For ZrTe (Pnma), I searched for the pressure that gives a lattice parameter c of 6.96 Å, within 0.01 Å. The runs used MACE-MPA-0 in MACE. I can only run it at 0, 1, 2 and 3 GPa.

The first run, at 2 GPa, gives 6.98 Å. Right now the value is too high. Since pressure usually shortens the lattice parameters, I moved to 3 GPa. The value there is 6.96 Å. That result meets the target within the tolerance. No further runs are needed.